Searching crystals that contain tungsten for one with the wanted formation energy

Here is the search for a formation energy of -0.6242 eV/atom, within 0.0900 eV/atom, among 13 crystals that contain tungsten. The formation energy was calculated for one candidate at a time, with PBEsol in VASP. The table below gives the mean nearest-neighbour distance for each candidate, taken from earlier calculations.

```
candidate  structure  mean nearest-neighbour distance (Å)
TaAl6W          C2/m                                2.687
WMo3Si8         C2/m                                2.587
W7Mo            Pm-3                                2.590
W3MoO12         P4mm                                1.826
W3SiC4         P-43m                                1.933
TaW2Mo          Cmm2                                2.718
TaWSi2        Pmc2_1                                2.506
TiW3C2N2        P3m1                                2.157
Ti2CrWC4        R-3m                                2.107
VWO5            I4mm                                1.813
TaAl5CuW      P4/mmm                                2.663
Nb5W            P2/m                                2.787
TiNbWMoO8         Pm                                1.956
```

I chose candidates with one trend in mind: in earlier results for crystals that contain tungsten, those with a larger mean nearest-neighbour distance tend to have a higher formation energy.

The search began with TaAl6W, giving -0.2162 eV/atom. Too high, so I moved to a crystal with a smaller mean nearest-neighbour distance, namely TaWSi2 (2.506 Å), which gave -0.2672 eV/atom. With the result too high, I turned to TiW3C2N2, which has a smaller mean nearest-neighbour distance (2.157 Å), and obtained -0.6167 eV/atom. This crystal fits the target, so no further candidates needed checking.